The question is which biaxial strain in the (0001) plane brings the minimum direct gap of InAlN2 (P3m1) to 1.04 eV within 0.01 eV. It is answered by runs with AM05 in SIESTA 5.4.2. Results can be obtained at -1.6, -0.8, 0, +0.8 and +1.6 % only.

A first calculation at +1.6 % yields 1.06 eV. The first run used a setting at one end of the range. Its value was too high. Only settings on one side remain. The next run uses 0 %. It gives 1.01 eV.

Joined by a straight line, the last two runs reach the target at about +0.96 %. So the next run is at +0.8 %, the nearest setting available. It gives 1.04 eV. This is within the tolerance. The search ends.